To identify, among 11 crystals that contain tungsten, a crystal with a maximum zone-centre phonon frequency without LO shift of 695.22 cm⁻¹ to within 20.00 cm⁻¹, PET-MAD-S 1.6 calculations in UPET 0.3.1 are carried out for one candidate after another. Earlier calculations give the mean nearest-neighbour distance of each candidate, as listed in the table below.

| candidate | structure | mean nearest-neighbour distance (Å) |
|---|---|---|
| WSe3 | P4/nmm | 2.336 |
| Nb2W2Mo | C2/m | 2.760 |
| HfNb2WN4 | P-6m2 | 2.181 |
| HfWCN | Pmn2_1 | 2.210 |
| ZrWS4 | Pc | 2.443 |
| WMoP3N | Cm | 2.047 |
| TaNbWC3 | I4mm | 2.183 |
| CrW2O9 | Cmmm | 1.848 |
| WMo3N4 | P-6m2 | 2.150 |
| W2MoSi5Ge | Cm | 2.583 |
| WPbO5 | Pc | 1.893 |

The choice is guided by earlier results for crystals that contain tungsten, in which the maximum zone-centre phonon frequency without LO shift is mostly lower where the mean nearest-neighbour distance is larger.

The calculation for WSe3, the first candidate, yields 335.49 cm⁻¹. Being too low, the result points towards a smaller mean nearest-neighbour distance. The choice falls on CrW2O9 (1.848 Å), which gives 920.67 cm⁻¹. A straight line through the last two results puts the target at a mean nearest-neighbour distance of about 2.036 Å. Of the remaining candidates, WMoP3N comes nearest (2.047 Å), and it gives 708.41 cm⁻¹. As the value lies within the tolerance of the target, this crystal is the one sought, found after three runs.